**Search for a specified Young's modulus in crystals of space group P2/m**

Which of 11 crystals of space group P2/m has a Young's modulus of 217.14 GPa, within 10.00 GPa? We answer this by calculating the Young's modulus of one candidate after another with PET-OMat-S in UPET. Values of formation energy for all candidates, known from earlier calculations, are collected in the table below.

```
candidate   formation energy (eV/atom)
Ti3Al6Ni2W                     -0.3899
Au3PdSb                        -0.0599
Hf2TiCrN4                      -1.4309
HfNb2VN4                       -1.1696
Mg3Zn3N4                       -0.3429
FeCoPd2                         0.0322
Al5Co                          -0.1221
Al5Cu2Ru3                      -0.5672
HfNb5                           0.0337
V4GeSn3                         0.2643
YSc7N8                         -1.9221
```

Earlier results for crystals of space group P2/m link a higher formation energy to a lower Young's modulus in most cases, and the candidates are chosen accordingly.

As the first candidate, HfNb5 has a Young's modulus of 57.29 GPa.

Being below the target, the result calls for a lower formation energy. The next candidate, HfNb2VN4 at -1.1696 eV/atom, gives 314.63 GPa.

A straight line through the two most recent results meets the target at a formation energy near -0.7137 eV/atom. The nearest remaining candidate, Al5Cu2Ru3 with -0.5672 eV/atom, gives 228.50 GPa.

The linear estimate from the last two results places the target near a formation energy of -0.4877 eV/atom. The closest remaining candidate is Ti3Al6Ni2W, at -0.3899 eV/atom, which yields 152.93 GPa.

No untried candidate has a formation energy in the interval from -0.5672 eV/atom to -0.3899 eV/atom, which is where the results and the search rule locate the wanted crystal. The search therefore stops here. The nearest result was that of Al5Cu2Ru3, 228.50 GPa.